Goal for In2AsN (P3m1): find the biaxial strain in the (0001) plane that gives a strain normal to the plane of 1.08 %, to within 0.10 %. Runs are done in Quantum ESPRESSO at the PBE level. The available settings are -1.5, -0.75, +0.75 and +1.5 %, and no others can be run.

Beginning with −0.75 %, the value comes out at 0.55 %.

So far the value is too low. Known from physics: a crystal that is stretched in a plane usually gets thinner across it. Next run uses −1.5 % and gives 1.09 %. Close enough to 1.08 %. Stopped after two runs.